At which biaxial strain in the (0001) plane does the volume per atom of SiO2 (P3_221) reach 12.25 Å³, within 0.05 Å³? Calculations with PBE in SIESTA 5.4.2 answer this. Calculations are available only at -4.5, -3, -1.5 and 0 %.

The first result, at 0 %, is 12.56 Å³.

The value so far is too high. Since stretching a crystal usually gives it more volume, the next setting is -1.5 %, which gives 12.25 Å³.

The search therefore ends, since the result is within the tolerance.